The Fermi velocity of NbN (NiAs type) as the biaxial strain in the (11-20) plane is varied

Using PBEsol in CP2K, we searched for the biaxial strain in the (11-20) plane at which NbN (NiAs type) has a Fermi velocity of 4.690 ×10⁵ m/s, within 0.010 ×10⁵ m/s. Only -0.5, 0, +0.5 and +1 % are available as settings for the runs.

The run at +1 % gives 4.602 ×10⁵ m/s.

Since the first run used an extreme setting and came out too low, the search could only continue in one direction. 0 % was next and gave 4.794 ×10⁵ m/s.

From a straight line through the last two results, the target lies at about +0.54 %. At +0.5 %, the closest setting, the value is 4.692 ×10⁵ m/s.

This is within the tolerance, and the search ends.